To find the biaxial strain in the (0001) plane at which Zn2SeS (P3m1) had a mean nearest-neighbour distance of 2.3781 Å, within 0.0020 Å, a series of revPBE+D3 calculations was run in GPAW. Only the settings -1.5, 0, +1.5 and +3 % were available for the runs.

The first value obtained, at 0 %, was 2.3500 Å. The result up to this point had been too low. As stretching a crystal usually moves its atoms apart, +3 % lay on the side that should correct this, and it gave 2.3793 Å. That value was close enough to 2.3781 Å, and no further runs were made. In total the search took two runs. An interpolation between the runs placed exactly 2.3781 Å at about +2.88 %.